The task is to find, among 10 crystals that contain potassium, a crystal with a longitudinal speed of sound of 3.254 km/s to within 0.100 km/s. Each candidate is calculated in turn with PBEsol in the unnamed plane-wave code. The volume per atom of each candidate is known from earlier calculations and is listed in the following table.

```json
[
  {"candidate": "Cs3KTl4O4 (P1)", "volume per atom (Å³)": 26.7},
  {"candidate": "CsRbK2Nb4O12 (I4/mmm)", "volume per atom (Å³)": 13.0},
  {"candidate": "KInSe2 (R-3m)", "volume per atom (Å³)": 26.8},
  {"candidate": "K4PdPt (R-3m)", "volume per atom (Å³)": 36.1},
  {"candidate": "KAg2Cl3 (Immm)", "volume per atom (Å³)": 23.0},
  {"candidate": "K2MgZnF6 (Fm-3m)", "volume per atom (Å³)": 13.0},
  {"candidate": "KV2O5 (Pmmn)", "volume per atom (Å³)": 14.3},
  {"candidate": "KClO3 (R3m)", "volume per atom (Å³)": 16.5},
  {"candidate": "K5NaMnCl8 (Immm)", "volume per atom (Å³)": 29.7},
  {"candidate": "K2GeSnSb2 (P3m1)", "volume per atom (Å³)": 33.6}
]
```

Among crystals that contain potassium, a larger volume per atom has mostly gone with a lower longitudinal speed of sound in earlier results, which helped direct the search. The first calculation, for K2MgZnF6, yields 6.003 km/s. This is too high, so a crystal with a larger volume per atom comes next: Cs3KTl4O4, whose volume per atom is 26.7 Å³. It gives 2.242 km/s. Following a linear estimate of about 23.0 Å³ for the volume per atom, we choose KAg2Cl3, the closest remaining candidate at 23.0 Å³, and obtain 3.188 km/s. That places it within the tolerance, and the search concludes after three runs.